The question here is at which pressure the density of Co2SiO4 (spinel) reaches 5.18 g/cm³, within 0.02 g/cm³. I answered it with PBE calculations in VASP. I could run the calculations only at the following settings: 0, 4, 8 and 12 GPa.

The first run, at 8 GPa, gave 5.33 g/cm³. It is known that pressure raises the density. Because the current value was too high, this pointed to 0 GPa as the next setting, and the run there gave 5.14 g/cm³. Since the target falls between the values at 0 GPa and 8 GPa, the next run was at 4 GPa, between the two. The result was 5.24 g/cm³. The search ended without a match. The target of 5.18 g/cm³ falls between the results for the neighbouring settings 0 GPa and 4 GPa, but both lie outside the tolerance. I report 0 GPa as the closest, at 5.14 g/cm³, and linear interpolation places the target near 1.6 GPa.